## Which thickness of a film with (11-20) faces gives AlH3 (R-3c) the electron affinity we want

This search looks for the thickness of a film with (11-20) faces that gives AlH3 (R-3c) an electron affinity of 4.166 eV, within 0.080 eV. All runs use PBE0@PBE in GPAW. We relaxed the structures with PBE first and then ran the calculations on them. Runs can only be done at the following settings: 4.5, 6.7, 9 and 11.2 Å.

The first result, at 9 Å, is 3.943 eV. That falls short of the target. To see which way to go we need a second run, at 11.2 Å, and it gives 4.177 eV. With that, the result is inside the tolerance and no further runs are needed.